Among 10 crystals of space group I-4m2, I looked for one with a maximum zone-centre phonon frequency without LO shift of 319.48 cm⁻¹ within 20.00 cm⁻¹, calculating the maximum zone-centre phonon frequency without LO shift with PET-OMat-S in UPET for one candidate at a time.

The volume per atom of every candidate is known from earlier calculations and is given in the following table.

```
candidate	volume per atom (Å³)
GePb2	36.6
YCoAgB2	12.8
SrZnCuGe2	19.7
YAl2Ga4AsN8	12.7
AlGa2In2N5	13.1
CsFeNiAs2	22.4
Pb5Te2S3	41.0
AlSb2As3	29.7
Mg4CdO5	13.1
CoNiPt2	13.4
```

Among crystals of space group I-4m2, a larger volume per atom has in earlier calculations mostly gone together with a lower maximum zone-centre phonon frequency without LO shift, and I relied on this to choose the next candidate. My first calculation was for YCoAgB2, giving 644.41 cm⁻¹. Since the result is above the target, the next candidate was AlSb2As3, with a larger volume per atom of 29.7 Å³. This gave 316.37 cm⁻¹. This matches the target of 319.48 cm⁻¹ within the tolerance, so the search ended here after two runs.